For LaTaSiGeO8 (I-4m2), the goal is a strain normal to the plane of −0.8 %, with a tolerance of 0.1 %. The setting to vary is the biaxial strain in the (100) plane, and each run is a PET-OMAD-S calculation in UPET. The available runs cover -1.5, -0.75, +0.75 and +1.5 % and nothing in between.

The search opens at −1.5 %, where the result is 0.9 %. The value so far is too high. Since a crystal that is stretched in a plane usually gets thinner across it, the next setting to try is +0.75 %, which gives −0.4 %. Treating the change between the last two runs as linear, we expect the target near +1.44 %. The run at +1.5 %, the nearest available, gives −0.8 %. With the target reached within the tolerance, no further runs are needed. In total the search took three runs.